Among 10 crystals that contain boron, a crystal with a minimum direct gap of 1.046 eV is sought, with a tolerance of 0.050 eV. Each candidate is calculated in turn, using rev-vdW-DF2 in VASP 6.6.1.

Earlier calculations provide the mean nearest-neighbour distance of the candidates. The following table summarises them.

| candidate | mean nearest-neighbour distance (Å) |
|---|---|
| AlBN2 (P-3m1) | 1.660 |
| Al3InB2N6 (Cm) | 1.669 |
| Al2B3PN4 (Cm) | 1.543 |
| B2PN (Amm2) | 1.560 |
| ScBN2 (Pmma) | 1.616 |
| Al3B5N8 (Imm2) | 1.523 |
| AlB3PN3 (Imm2) | 1.551 |
| B3SbN2 (R32) | 1.593 |
| B3PN2 (R32) | 1.534 |
| B3AsN2 (R32) | 1.555 |

Within crystals that contain boron, earlier results show a trend. Those whose mean nearest-neighbour distance is larger mostly have a minimum direct gap that is smaller. This trend guides which candidate is taken next.

The first calculation is for ScBN2. It yields a minimum direct gap of 1.380 eV.

Since the result is too high, AlBN2 is chosen next for its larger mean nearest-neighbour distance of 1.660 Å. It yields 2.011 eV.

Contrary to expectation, AlBN2 lies further from the target. This shows that the mean nearest-neighbour distance alone does not decide the outcome. Since the result lies above the target, a crystal with a larger mean nearest-neighbour distance is taken next: Al3InB2N6, at 1.669 Å, which gives 1.004 eV.

This value is within the tolerance. The search thus ends after three runs with this crystal.